For LaFeAsO (P4/nmm), the pressure is varied until the calculated volume per atom equals 14.79 Å³ within 0.09 Å³. All runs use PBEsol in SIESTA 5.4.2. Only the following settings can be evaluated: 0, 4, 8, 12 and 16 GPa.

The search begins at 0 GPa, which gives 16.70 Å³. The value so far is too high. Since pressure lowers the volume per atom, the next run uses 4 GPa, which gives 16.10 Å³.

The linear estimate based on the last two runs is approximately 12.7 GPa. The closest setting that can be used is 12 GPa, and it yields 15.19 Å³. From a straight line through the previous two points, the target should be reached at roughly 15.5 GPa. The next run, at 16 GPa, gives 14.82 Å³. This is within the tolerance of the target, and the search ends.

For reference, the complete set of runs is tabulated below in the sequence in which they were carried out.

```
pressure (GPa)  volume per atom (Å³)
0                              16.70
4                              16.10
12                             15.19
16                             14.82
```